The aim here is to find the biaxial strain in the (001) plane at which Mn2PdIr (C2/m) has a maximum atomic spin moment of 3.011 μB, to within 0.010 μB, using PBEsol in the unnamed plane-wave code. We can run calculations at -1, 0, +1 and +2 %, and at no other settings.

We start at +2 %, which gives 3.157 μB. Next came 0 %, which gave 3.006 μB. It was chosen because the first run, made at the outermost setting, had produced a value that was too high, leaving only the settings on one side. The result falls within the tolerance, which completes the search in two runs.